The task is to identify which of 8 crystals of space group P4mm that contain selenium has a maximum zone-centre phonon frequency without LO shift of 139 cm⁻¹, within 7 cm⁻¹. The maximum zone-centre phonon frequency without LO shift is calculated for one candidate at a time with PET-MAD-S 1.6 in UPET 0.3.1.

Values of the mean nearest-neighbour distance from earlier calculations are available for all candidates and are tabulated below.

| candidate | mean nearest-neighbour distance (Å) |
|---|---|
| BaPd2SeC | 2.483 |
| Na2Ag2TeSe | 2.912 |
| Zn3Pb3Se4S2 | 2.530 |
| Hg3Pb3Se4S2 | 2.793 |
| Mg3Pb3Se4S2 | 2.715 |
| K2Ag2TeSe | 3.044 |
| Li2Ag2TeSe | 2.740 |
| LiBiSe2 | 2.687 |

Among crystals of space group P4mm that contain selenium, a larger mean nearest-neighbour distance has in earlier results mostly gone with a lower maximum zone-centre phonon frequency without LO shift. The choice of candidates is guided accordingly.

The first candidate is Mg3Pb3Se4S2, whose maximum zone-centre phonon frequency without LO shift comes out as 353 cm⁻¹. Since the result exceeds the target, the next candidate should have a larger mean nearest-neighbour distance. This is Na2Ag2TeSe (2.912 Å), which gives 167 cm⁻¹. To lower the result, the next crystal has a larger mean nearest-neighbour distance: K2Ag2TeSe, at 3.044 Å. Its calculation gives 139 cm⁻¹. The search is therefore complete, with this crystal as the result after three runs.